Searching crystals that contain sulfur for a given density

Here the aim is to find, among 11 crystals that contain sulfur, one with a density of 7.8 g/cm³, within 0.1 g/cm³. The calculations use PBE in the unnamed plane-wave code and cover one candidate at a time.

The candidates and their known values of mean atomic mass are shown below.

```
candidate             mean atomic mass (u)
ZnBe3Te3S (R3m)                         63
MnZnS2 (Cm)                             46
Cd2TeS (P3m1)                           96
YbS (rock salt)                        103
GaAuS3 (C2/c)                           73
Mg2Zn3SnSe3S3 (P31m)                    58
InAuS3 (C2/c)                           82
Rb5LiS6 (Amm2)                          52
YCd4SbS4 (P4/mmm)                       79
ZnCrAlS4 (Imma)                         39
MnS (rock salt)                         43
```

Earlier results for crystals that contain sulfur show that those with a higher mean atomic mass mostly have a higher density. This guides the choice.

The search begins with Rb5LiS6, which gives 2.5 g/cm³. The result is too low. The next candidate is YbS, with a higher mean atomic mass of 103 u. It gives 7.8 g/cm³. So this crystal meets the target of 7.8 g/cm³. The search stops.